This section searches for the strain along [001] under uniaxial stress that gives LaScPbO4 (I4mm) a minimum direct gap of 2.03 eV, within 0.01 eV, using PBE in CP2K 2026.2. Before these calculations, the structures had been relaxed with PBEsol. The workflow can run calculations only at -1.5, 0, +1.5 and +3 %.

We start at 0 % and obtain 2.12 eV. The value is too high. With only one run we cannot tell the direction, so we try +3 % next and get 1.94 eV. A straight line through the last two runs reaches the target at about +1.5 %. The nearest setting available is +1.5 %, which gives 2.03 eV. With that, the target is reached within the tolerance and the workflow stops.

For reference, all of the runs are collected here in the order they were carried out.

```
strain (%),minimum direct gap (eV)
0,2.12
3,1.94
1.5,2.03
```